Finding the biaxial strain in the (001) plane that gives CaO (rock salt) the band gap we want

Suppose we want the band gap of CaO (rock salt) to be 3.58 eV, give or take 0.01 eV. What biaxial strain in the (001) plane is needed? Calculations with PBE, using FLEUR MaX-R8.1, will tell us. A separate method, PBEsol, was used to relax the crystal structures before these calculations were run. Runs are possible at 0, +1.2, +2.4 and +3.6 %, and at no other settings in between or beyond these.

A first run at 0 % returns 3.65 eV.

Our first run sat at one end of the range of settings, and the value it gave was too high. The only way forward is towards the other end, so we try +1.2 % next and obtain 3.58 eV.

This is near enough to 3.58 eV, so we stop after two runs.